**Screening of crystals of three elements for a target effective hole mass**

The task is to identify which of 14 crystals of three elements has an effective hole mass of 1.803 mₑ within 0.070 mₑ. Candidates are calculated one after another with r2SCAN, using VASP. For each candidate, the minimum direct gap has been obtained in earlier calculations. These values are collected in the table below.

```
candidate     structure  minimum direct gap (eV)
CuBiO2             Immm                     0.91
In5AsP4              Cm                     0.81
HfGeO3              R3m                     4.07
Zr3HfSe8           Amm2                     0.80
TaAgO3             R-3c                     2.32
Hf3Ge3N8             C2                     2.22
LiSbS2             P3m1                     1.09
NaCaP             P-62m                     1.75
YTaO4              C2/c                     4.75
Ba3SeS2           P-3m1                     2.61
Al3GaOs2             C2                     1.08
Zn5HgTe6             Pm                     1.19
InBN2              P3m1                     1.19
ThPdSn     half-Heusler                     0.68
```

Candidates were chosen with reference to earlier results for crystals of three elements, which show that a larger minimum direct gap mostly goes with a larger effective hole mass. The calculation for InBN2, chosen as the first candidate, gives 0.424 mₑ. This result is too low, so a crystal with a larger minimum direct gap is taken next: HfGeO3, with a minimum direct gap of 4.07 eV. It gives 1.481 mₑ. With the result below the target, YTaO4 is selected next for its larger minimum direct gap of 4.75 eV. This yields 1.851 mₑ. This crystal is thus the one sought, and no further candidates were calculated. In total, three runs were made.